The aim is to find the pressure that brings the lattice parameter b of ZrSnS4 (P2/m) to 3.6344 Å within 0.0010 Å, using PBE+D3(BJ) calculations performed in VASP. The available runs are restricted to the settings 0, 0.5, 1, 1.5 and 2 GPa.

Starting at 0 GPa, the calculation returns 3.6423 Å. The last value was too high. Because pressure usually shortens the lattice parameters, the search continued at 0.5 GPa, where the value is 3.6348 Å. The value is within the tolerance of the target, so the search stops here, after two runs in total.